For BaSrZrNbO6 (P4mm), the aim is an in-plane stress of 7.453 GPa, within 0.800 GPa. The biaxial strain in the (100) plane is varied, and each setting is calculated with PBE in VASP 6.6.1. Calculations are available only at -2.4, -1.2, +1.2 and +2.4 %.

The search begins at -1.2 %, which yields -4.331 GPa. So far the value is too low. The relevant fact is that more stretching needs more tensile stress. Accordingly, +1.2 % is tried next. Its result is 3.829 GPa. The last two runs define a straight line that meets the target at roughly +2.3 %. The setting +2.4 % lies closest to this. It gives 7.233 GPa. With this value the target is reached within the tolerance. The search is complete.

All runs discussed so far are collected in the following table, in the order of their execution.

| strain (%) | in-plane stress (GPa) |
|---|---|
| -1.2 | -4.331 |
| 1.2 | 3.829 |
| 2.4 | 7.233 |